### Pressure needed for a target density in TiH2 (fluorite)

Target: a density of 3.82 g/cm³ for TiH2 (fluorite), within 0.01 g/cm³. Setting varied: pressure. Method: PBE in CP2K. The data set covers 0, 1.5, 3, 4.5 and 6 GPa and no other settings.

At 6 GPa, the first run gives 3.97 g/cm³.

Because pressure raises the density, a value that is too high calls for a move to 4.5 GPa. The run with 4.5 GPa gives 3.93 g/cm³.

By a straight line through the last two points, the target lies at about 0.4 GPa. Nearest setting: 0 GPa. Result: 3.82 g/cm³.

This is within the tolerance. The search ends here.